This page tracks a search: what pressure brings the mean nearest-neighbour distance of KYS2 (R-3m) to 2.76 Å, to within 0.01 Å? The calculations use PBEsol in Quantum ESPRESSO. The workflow accepts only 0, 2, 4 and 6 GPa as settings, so the answer has to come from this list.

Our first run uses 0 GPa and returns 2.84 Å. The current value is too high. Physics tells us that pressure usually brings the atoms closer together. On that basis we pick 2 GPa next and get 2.81 Å. The linear estimate from the last two runs points to about 5.3 GPa, so we run the nearest setting, 6 GPa, and get 2.76 Å. This lies within the tolerance, so the search stops here after three runs.